Search for the share of Si replaced by Hf that brings the volume per atom of SiO2 (rutile) to 8.356 Å³, within 0.200 Å³, using PBEsol calculations in Quantum ESPRESSO. Calculations are limited to the settings 0, 25, 50, 75 and 100 %.

Began at 100 % and got 12.466 Å³. An end setting was used first and its value is too high. Only one side is left to search, and 50 % comes next, with 10.184 Å³.

The last two runs, joined by a straight line, meet the target at roughly 10 %. Using 0 %, the nearest available, gives 7.863 Å³. Between 0 % and 50 % the target must be crossed, so 25 % next. Result: 9.063 Å³. Search ended without a match. The target (8.356 Å³) falls between the results for 0 % and 25 %, which are adjacent settings, yet both are outside tolerance. 0 % comes nearest with 7.863 Å³. Linear interpolation puts the target at roughly 10 %.